# Determination of the biaxial strain in the (001) plane that yields a target band gap in Al2GaInAs3P (Pm)

This study seeks the biaxial strain in the (001) plane that brings the band gap of Al2GaInAs3P (Pm) to 0.979 eV, within 0.005 eV, by means of PBEsol calculations with VASP. Runs could be performed exclusively at 0, +0.5, +1 and +1.5 %, and no intermediate settings were considered.

A first calculation is made at 0 %, giving 1.006 eV.

A result that is too high at the outermost setting leaves only one direction open. The subsequent run therefore used +1 %, for which the value was 0.978 eV.

The result agrees with the target of 0.979 eV within the tolerance, which concludes the search.

An interpolation between the calculated points places exactly 0.979 eV at about +0.964 %.